For NaCl (rock salt), we search for the strain along [111] under uniaxial stress at which the volume per atom equals 21.747 Å³ within 0.030 Å³. All runs use PBEsol in VASP. The set of possible settings consists of -3, -1.5, 0, +1.5 and +3 % and nothing in between.

The first run, at +1.5 %, gives 22.018 Å³. The current result is too high. We use the fact that stretching a crystal usually gives it more volume and choose −1.5 % as the next setting. This run gives 21.757 Å³. That is close enough to the target 21.747 Å³, and the search ends. It takes two runs in total.